Search over strain along [001] under uniaxial stress for a target volume per atom in InAgSe2 (I-42d)

The question is at which strain along [001] under uniaxial stress the volume per atom of InAgSe2 (I-42d) reaches 29.078 Å³, within 0.005 Å³. Calculations with SevenNet-l3i5 in SevenNet 0.13.0 answer it. Runs are available only at 0, +0.8, +1.6 and +2.4 %.

At 0 %, the first run gives 29.044 Å³. The last result was too low. The next setting was chosen on the side indicated by a known effect. That effect is that stretching a crystal usually gives it more volume. With +0.8 %, the value is 29.081 Å³. The search finished after two runs. The last result is within the tolerance.